## On the share of Si replaced by C at which Si3Ge4Sn3 (Cm) attains a set lattice parameter a

At which share of Si replaced by C does the lattice parameter a of Si3Ge4Sn3 (Cm) come to 13.139 Å, within 0.070 Å? Calculations with PBEsol, run in SIESTA 5.4.2, are used to answer this. Calculations are possible at 0, 33.3, 66.7 and 100 % and at no other setting.

The search begins at 100 %, which gives 12.399 Å.

The result from the first run, made at one end of the settings, is too low. The search is thus confined to one side, and 66.7 % follows. The value obtained is 12.954 Å.

Not far enough yet. Continuing in the same direction, the run at 33.3 % gives 13.186 Å.

This is within the tolerance of the target, and the search ends.

For reference, the runs are tabulated below in the order in which they were made.

```
share replaced (%)	a (Å)
100	12.399
66.7	12.954
33.3	13.186
```